**Searching crystals that contain lanthanum for a target band gap**

Using HSE06 in VASP, we calculated the band gap for one candidate at a time in order to find which of 11 crystals that contain lanthanum reaches 3.2 eV within 0.2 eV.

Earlier calculations provide the volume per atom of each candidate. These are collected in the following table.

```
candidate	structure	volume per atom (Å³)
LaLuAl2O6	P-3m1	12.39
LaCuO2	R-3m	18.10
LaTaO4	Cmc2_1	13.68
LaLuAl2O6	P4/mmm	10.28
Ba2LaRuO6	R-3	15.52
La2MgGeO6	R-3	11.67
La2AlInO6	R-3	12.39
LaYSi2O7	C2	13.72
LaAlAu2O4	C2/m	14.97
LaVO4	I4_1/amd	15.12
LaScAu2O4	C2/m	16.54
```

The selection relied on a trend seen in earlier results for crystals that contain lanthanum, in which a larger volume per atom usually accompanies a smaller band gap.

1. LaTaO4 was calculated first, with a band gap of 5.0 eV.
2. The result lies above the target. The next candidate, LaScAu2O4, has a larger volume per atom (16.54 Å³) and gave 3.3 eV.

As the value lies within the tolerance, this is the crystal sought, found after two runs.